## Finding the biaxial strain in its plane that gives Si3Ge3As2P4 (single layer) the minimum direct gap I want

Which biaxial strain in its plane brings the minimum direct gap of Si3Ge3As2P4 (single layer) to 1.79 eV, within 0.02 eV, can be answered with PBE calculations in SIESTA, and that is what was done here. Before these calculations, all structures had been relaxed with PBEsol. The calculations can only be done at 0, +1, +2 and +4 %, not at values in between.

The first run, at +4 %, gives 1.59 eV. The first run used the setting at the very end of the range, and its result was too low, so the search continued with the settings on the only side left, beginning with +1 %. It gave 1.86 eV. A straight line through the last two runs reaches the target at about +1.8 %. The nearest available setting is +2 %, which gives 1.78 eV. This is close enough to the target of 1.79 eV, and the search ends after three runs.